At which pressure does the mean nearest-neighbour distance of HfB2 (P6/mmm) reach 2.021 Å, within 0.001 Å? Calculations with r2SCAN in the unnamed code are used to find out. Results can be obtained at 0, 2.5, 5, 7.5 and 10 GPa, but not at intermediate settings.

The search begins at 0 GPa, which gives 2.044 Å. It is established that pressure usually brings the atoms closer together. With the value so far too high, the search continues at 2.5 GPa. The result is 2.038 Å. A linear estimate from the last two results puts the target near 9.6 GPa. The closest setting available, 10 GPa, gives 2.021 Å. This is within the tolerance, and the search ends.